**GaBP2 (R3m): finding the biaxial strain in the (0001) plane that gives a chosen mean nearest-neighbour distance**

The question is which biaxial strain in the (0001) plane gives GaBP2 (R3m) a mean nearest-neighbour distance of 2.0432 Å, to within 0.0010 Å. I answered it with PET-OMat-S+D3(BJ) calculations in UPET 0.3.1. Runs are only available at -4.5, -3, -1.5 and 0 %.

A first run at -4.5 % gives 2.0351 Å. The value is too low, and since stretching a crystal usually moves its atoms apart, the next run uses -1.5 %. It gives 2.0527 Å. The last two runs, joined by a straight line, put the target near -3.1 %. The closest available, -3 %, gives 2.0433 Å. That is within the tolerance, so the search stops here.